# Net spin moment per atom of CrB2 (P6/mmm) as a function of biaxial strain in the (0001) plane

This section finds, by PBEsol+SOC calculations in VASP 6.6.1, the biaxial strain in the (0001) plane at which the net spin moment per atom of CrB2 (P6/mmm) comes within 0.007 μB of 0.236 μB. Lattice parameters and atomic positions come from an earlier relaxation with PBEsol. Calculations are available only at -1.5, 0, +1.5 and +3 %.

An initial calculation at 0 % gives 0.222 μB. Too low, and with a single point the direction is undetermined. A second run at -1.5 % yields 0.255 μB. No setting meets the tolerance. The neighbouring settings -1.5 % and 0 % bracket the target 0.236 μB, but neither result is close enough. The closest is 0 %, with 0.222 μB. Linear interpolation between the two results reaches the target at about -0.6 %.